**Reaching a set band gap in KI (rock salt) by varying the share of I replaced by Br**

I looked for the share of I replaced by Br at which the band gap of KI (rock salt) hits 3.935 eV (tolerance 0.020 eV), using PBEsol in VASP 6.6.1. Runs are only available at 0, 25, 50, 75 and 100 %.

The first run, at 100 %, gives 4.328 eV.
The value from the first run, at the edge of the available settings, is too high. That leaves one direction only, and 50 % gives 4.006 eV.
Right direction, but not far enough, so next is 0 %: 3.860 eV.
A straight line through the last two runs reaches the target at about 26 %. The nearest available setting is 25 %, which gives 3.933 eV.
That is close enough, so the search stops after four runs.